Which of these 14 crystals that contain nitrogen has an estimated Vickers hardness of 11.3 GPa, within 0.3 GPa? I calculated the estimated Vickers hardness with PET-OMAD-S in UPET, one candidate at a time.

From earlier calculations I have the bulk modulus for every candidate:

| candidate | bulk modulus (GPa) |
|---|---|
| AlGaIn2N4 (P-42m) | 158 |
| Al2AsN (P3m1) | 99 |
| Al2InAsN2 (I-4m2) | 118 |
| AlGa2In2N5 (C222_1) | 161 |
| Al6P5N (P31m) | 94 |
| GaIn2N3 (P3m1) | 142 |
| In2PN (P3m1) | 85 |
| Al3GaPN3 (P3m1) | 147 |
| Ga4As3N (P-43m) | 82 |
| Ge3Sn3N8 (R3) | 128 |
| Ga4InN5 (R3m) | 165 |
| AlB3N4 (P-43m) | 304 |
| AlGa2BN4 (Cm) | 211 |
| In3P2N (I-4m2) | 82 |

For crystals that contain nitrogen, earlier results point to a pattern: a higher bulk modulus usually comes with a higher estimated Vickers hardness. That is what I went by here.

The first candidate is Al2InAsN2, and its estimated Vickers hardness comes out as 6.8 GPa. Since the result is below the target, I picked AlGaIn2N4, with a higher bulk modulus of 158 GPa. Its result is 11.4 GPa. That matches the target of 11.3 GPa within the tolerance, so this crystal is the one, found after two runs.